This section determines the uniaxial strain along x at which BN (wurtzite) attains a volume per atom of 5.81 Å³, within 0.01 Å³, using LDA calculations carried out in the unnamed code. Calculations are available at 0, +0.6, +1.2 and +2.4 % and at no other settings.

A first calculation is made at 0 % and returns 5.76 Å³.

So far the result is too low. It is known that stretching a crystal usually gives it more volume, and this points the search toward +1.2 %. The value there is 5.82 Å³.

Here the result agrees with the target of 5.81 Å³ to within the tolerance, and the search closes after two runs.